Take In2SbAs (P-4m2). Which biaxial strain in the (001) plane gives it a volume per atom of 33.583 Å³, to within 0.040 Å³? We'll find out by running PBE in VASP 6.6.1. We can't pick any setting we like. We can run at 0, +1, +2 and +3 %, and only there.

Start with 0 %. It comes out at 33.016 Å³.
Right now we are too low. Here is the physics: stretching a crystal usually gives it more volume. That points to +1 %. The result is 33.285 Å³.
A linear estimate from the last two runs says about +2.1 %. Closest available is +2 %. It gives 33.584 Å³.
That is inside the tolerance. We end the search after three runs.